# Selecting from crystals that contain selenium by refractive index

The task: find one of 9 crystals that contain selenium whose refractive index is 2.87, within 0.03. We calculate candidates one by one with PBEsol in the unnamed code. The table below shows the band gap for each candidate, taken from earlier calculations.

<table>
<tr><th>candidate</th><th>structure</th><th>band gap (eV)</th></tr>
<tr><td>GeSe2</td><td>I-42d</td><td>1.3</td></tr>
<tr><td>Na2LiTaSe3S</td><td>Cm</td><td>2.7</td></tr>
<tr><td>AlCu2BSe4</td><td>I-4</td><td>1.4</td></tr>
<tr><td>LiAl2AgSe4</td><td>I-4</td><td>2.0</td></tr>
<tr><td>Mg6Se5S</td><td>R3</td><td>2.6</td></tr>
<tr><td>BeSe</td><td>zinc blende</td><td>2.5</td></tr>
<tr><td>Mg2Zn3SeS4</td><td>R3m</td><td>1.7</td></tr>
<tr><td>Li2Al2TeSe3</td><td>C2</td><td>2.5</td></tr>
<tr><td>CaMg5Se6</td><td>Cm</td><td>2.6</td></tr>
</table>

Earlier results for crystals that contain selenium show that those with a larger band gap mostly have a lower refractive index. We use this to guide the choice.

Li2Al2TeSe3 goes first. It gives 2.34.

This is too low. So we pick a crystal with a smaller band gap: Mg2Zn3SeS4, with 1.7 eV. It gives 2.34.

The result lies below the target. The next candidate needs a smaller band gap. We take GeSe2 (1.3 eV) and get 2.86.

This is within the tolerance of the target, and the search stops after three runs.